## Targeting a given band gap within crystals that contain gallium

To find a crystal with a band gap of 0.956 eV within 0.060 eV among 10 crystals that contain gallium, candidates are calculated one after another with MS2 in VASP 6.6.1. Geometries come from a separate, earlier relaxation with PBE. The table gives the known mean atomic mass of every candidate.

| candidate | structure | mean atomic mass (u) |
|---|---|---|
| Ga3In4P7 | R3m | 63.23 |
| GaIn7Sb7As | R3m | 112.54 |
| Ga2In2SbAs3 | Pm | 89.45 |
| AlGa4N5 | I-4m2 | 37.59 |
| GaB5PN5 | P3m1 | 18.73 |
| Sc2GaN3 | Immm | 33.61 |
| GaHg | P2_13 | 135.16 |
| HfGaN2F | P-6m2 | 59.05 |
| Sc2AlGaSb4 | P4/mmm | 84.21 |
| SrGa3 | Cu3Au type | 74.20 |

Within crystals that contain gallium, those with a higher mean atomic mass have mostly shown a smaller band gap in earlier results, and the selection follows this rule.

For Ga2In2SbAs3, the first candidate, the result is 0.000 eV.

The value is too low, which points to a lower mean atomic mass. The next candidate, AlGa4N5 at 37.59 u, gives 1.981 eV.

A linear estimate from the last two results places the target near a mean atomic mass of 64.42 u. The closest remaining candidate is Ga3In4P7 (63.23 u), which yields 0.941 eV.

This is the crystal that matches 0.956 eV, found after three runs.